Dependence of the maximum zone-centre phonon frequency without LO shift of Ge (P6_3/mmc) on biaxial strain in the (0001) plane

At which biaxial strain in the (0001) plane does Ge (P6_3/mmc) attain a maximum zone-centre phonon frequency without LO shift of 278 cm⁻¹, within 2 cm⁻¹? The question was addressed by a series of PBE calculations in CP2K 2026.2. Of all conceivable settings, runs are possible only at -4.5, -3, -1.5 and 0 %.

Starting at 0 % gave 274 cm⁻¹.
A value that was too low was obtained with the first run, which used an extreme setting. Settings on one side only are left to be tried. −1.5 % was run next and yielded 285 cm⁻¹.
Neither −1.5 % nor 0 % gives a result within the tolerance of the target, although 278 cm⁻¹ lies between the two. No further settings are available between them. The best result is 274 cm⁻¹, obtained with 0 %, and the target corresponds to about −0.5 % on a straight line between the two results.